**Selection among crystals that contain cadmium by volume per atom**

The task is to find, among 10 crystals that contain cadmium, one with a volume per atom of 15.082 Å³ ± 0.700 Å³. The candidates are calculated one after another with PBE in the unnamed code. The mean atomic mass of each candidate is already known and listed below.

| candidate | mean atomic mass (u) |
|---|---|
| InCdS2 (P-3m1) | 72.84 |
| MgCd5Te6 (P3m1) | 112.66 |
| Be2CdS3 (P-6m2) | 37.77 |
| Cd2Se3 (P3m1) | 92.35 |
| BeCdRe (P4/nmm) | 102.54 |
| CdS (P1) | 72.23 |
| Cd3Te2Se (P6_3mc) | 111.90 |
| KCdCO3F (P-6c2) | 32.93 |
| Zn5CdS6 (P31m) | 52.64 |
| EuCd2Sb2 (P-3m1) | 124.06 |

For crystals that contain cadmium, earlier results indicate that a higher mean atomic mass mostly goes with a larger volume per atom. The search uses this relation.

The first candidate is Zn5CdS6. Its volume per atom comes out as 21.055 Å³.

Since the value exceeds the target, we turn to a crystal with a lower mean atomic mass, KCdCO3F (32.93 u). Its result is 15.357 Å³.

This crystal is the one sought, and the search ends.